The aim is to find which of 14 crystals of space group Cm has a volume per atom of 32.787 Å³, to within 0.600 Å³. The volume per atom is calculated for one candidate at a time with r2SCAN in VASP 6.6.1. The mean atomic mass is already known for every candidate and is listed below.

```
candidate     mean atomic mass (u)
Si5GePb2                     78.43
AlGaIn4P6                    61.82
AlGa4Sb2As3                  77.42
Ta2Nb4S15                    57.83
Al3GaIn2As6                  69.15
Hf2TiNbO8                    52.15
MgCd4HgSe4S2                 87.88
Ga3As2P                      65.00
NbW4Mo2                     145.74
Mg5SeS4                      32.87
MgZnCd2Te4                  103.11
MgZn2Te2Se                   81.54
Ga4P3F3                      42.88
Si2Sn2SO7                    36.47
```

In earlier work on crystals of space group Cm, those with a higher mean atomic mass were mostly found to have a larger volume per atom. Candidates are picked with this in mind.

1. Starting with Mg5SeS4 gives a volume per atom of 23.253 Å³.
2. Since the result is below the target, MgZn2Te2Se is chosen next for its higher mean atomic mass of 81.54 u. Its result is 28.010 Å³.
3. The value falls short of the target, so the next candidate should have a higher mean atomic mass. MgZnCd2Te4, at 103.11 u, gives 33.133 Å³.

This is the crystal that was sought, and the search ends here.